The task: find the pressure at which In2Ag9Au (Cmmm) has a volume per atom of 17.6 Å³, within 0.1 Å³. We calculate with r2SCAN in VASP. Runs are available at 0, 3, 6 and 12 GPa and at no other setting, so the answer must be one of these.

The first run, at 0 GPa, gives 18.0 Å³. So far the result is too high. We know that pressure lowers the volume per atom. This points us to 3 GPa, and the run there gives 17.6 Å³. That value lies close enough to the target, 17.6 Å³, and we stop after two runs.